**Setting the minimum optical phonon frequency of TiO2 (I4_1/amd) through the pressure**

For TiO2 (I4_1/amd), a minimum optical phonon frequency of 149.9 cm⁻¹ is wanted, within 0.5 cm⁻¹. The pressure that gives it is found from PBEsol calculations in VASP 6.6.1. Runs are possible only at 0, 1.5, 3 and 4.5 GPa.

The starting point is 0 GPa. There, 139.5 cm⁻¹ is found.

Too low a value was returned by the first run. That run had been made at an extreme setting. For this reason the remaining candidates all lie on one side, and 1.5 GPa is taken next. The result is 144.2 cm⁻¹.

The target is placed at about 3.3 GPa by a straight line through the last two runs. The run at 3 GPa, the nearest setting, gives 147.5 cm⁻¹.

A straight line through the last two results points to about 4.1 GPa. The closest available setting, 4.5 GPa, gives 149.8 cm⁻¹.

This lies within the tolerance of the target. The search is finished after four runs.